We search 10 crystals that contain gallium for a band gap of 6.84 eV, within 0.08 eV, running r2SCAN+D3(BJ) in GPAW for one candidate at a time. The crystal structures had been relaxed with PBE before these calculations.

For each candidate, the mean atomic mass is known in advance:

```
candidate    structure  mean atomic mass (u)
AlGa2As3        P6_3mc                  65.2
Ga3As2N           P3m1                  62.2
GaN          NiAs type                  41.9
GaP           wurtzite                  50.3
BaLiGaF6          P312                  36.4
AlGa3In4N8          Pm                  50.5
Al3GaAs2P2        Fmm2                  45.3
GaAlP2            P3m1                  39.7
BaGaCu2           R-3m                  83.5
Al3Ga2As3P2       Imm2                  50.7
```

For crystals that contain gallium, earlier results show that the band gap is mostly smaller where the mean atomic mass is higher. We let this guide the search. First up is Ga3As2N, which gives 0.00 eV. Because the result is too low, BaLiGaF6 is calculated next. Its mean atomic mass of 36.4 u is lower, and it yields 6.88 eV. At 6.88 eV, the result for BaLiGaF6 meets the target of 6.84 eV. In total we needed two runs.